# A search over crystals that contain aluminium for a given formation energy

Which of these 11 crystals that contain aluminium has a formation energy of -0.6446 eV/atom, within 0.0600 eV/atom? To find out, I calculate the formation energy for one candidate at a time with r2SCAN in the unnamed code. The table below lists the volume per atom for each candidate, taken from earlier calculations.

| candidate | volume per atom (Å³) |
|---|---|
| TaAlRu2 (Heusler) | 14.513 |
| Al2CuRh (P4/mmm) | 13.091 |
| MgAl2As2 (R-3m) | 21.407 |
| TaNbAl6 (Cmmm) | 15.698 |
| TaAl3Cu2 (P4mm) | 14.496 |
| Al6NiAg3 (P-3m1) | 16.539 |
| ScAlN2 (P4/mmm) | 10.008 |
| TiAlW2 (P4/mmm) | 15.704 |
| Al7BN8 (P3m1) | 9.796 |
| LaLu3Al4O12 (Im-3m) | 10.037 |
| Zr2AlSb3 (P-4m2) | 22.724 |

For crystals that contain aluminium, earlier results suggest that the volume per atom and the formation energy mostly rise together: a larger volume per atom tends to mean a higher formation energy. I chose the candidates with this in mind.

1. First came TaAl3Cu2. Its formation energy came out at -0.1104 eV/atom.
2. The value is too high, so the next choice was Al2CuRh, whose volume per atom is smaller at 13.091 Å³. It came out at -0.6995 eV/atom.

Since that is close enough to -0.6446 eV/atom, this crystal is the one the search was meant to find, and the search ends after two runs.